At which share of S replaced by P would the maximum gap near the Fermi level of Bi2S3 (sheet) come to 1.04 eV, within 0.01 eV? We answered this with PBEsol runs in VASP 6.6.1. Only the settings 0, 4.76, 8.33 and 16.67 % were accessible to the calculations.

Starting at 8.33 %, we obtained 0.80 eV. As the value was too low and the direction unclear, we made a second run at 4.76 %. The result was 0.83 eV.

The last step went the right way but not far enough, so the next run was at 0 %. It gave 1.04 eV. The value was within the tolerance, which ended the search.

The runs are listed below in the order in which they were done.

```
share replaced (%),max. gap near the Fermi level (eV)
8.33,0.80
4.76,0.83
0,1.04
```